At which strain along [100] under uniaxial stress does the volume per atom of K2S2ClO4F (Pm) come to 19.998 Å³, within 0.020 Å³? We answer this with PBEsol calculations in VASP 6.6.1. We can only run the calculation at -3, -2, -1 and 0 %.

To begin with, we calculate at -1 % and get 20.117 Å³.

With the value too high at this point, the physics helps: stretching a crystal usually gives it more volume. Following that, the next setting is -3 %, which gave 19.901 Å³.

Following a straight line through the last two runs, the target falls at about -2.1 %. So the next run is at -2 %, the nearest available setting, giving 19.998 Å³.

That falls within the tolerance, which finishes the search after three runs.